The task is to locate the pressure for which the mean nearest-neighbour distance of CoPtSi2 (Pm) equals 2.273 Å, with a tolerance of 0.002 Å. All runs use PBEsol in VASP. Runs can be carried out at 0, 3, 6 and 12 GPa, and at no other settings.

Starting at 0 GPa, the calculation returns 2.304 Å. As the result is too high and pressure usually brings the atoms closer together, the search moves to 3 GPa. That run gives 2.295 Å. According to a linear estimate from the last two runs, the target lies at about 10.3 GPa. A run at the nearest available setting, 12 GPa, gives 2.272 Å. Since the target of 2.273 Å is met within the tolerance, the search stops here.